The question is at which share of Sc replaced by In the volume per atom of Sc3AlN4 (Pmmm) reaches 11.50 Å³, within 0.06 Å³. Calculations with PBEsol in SIESTA answer it. The set of accessible settings is limited to 0, 33.3, 66.7 and 100 %.

Run 1: 100 %. Result: 11.86 Å³.

Step one took the extreme setting. The value came out too high. This leaves settings on a single side. 66.7 % is chosen next. The result is 11.48 Å³. This matches the target of 11.50 Å³ closely enough. The search ends.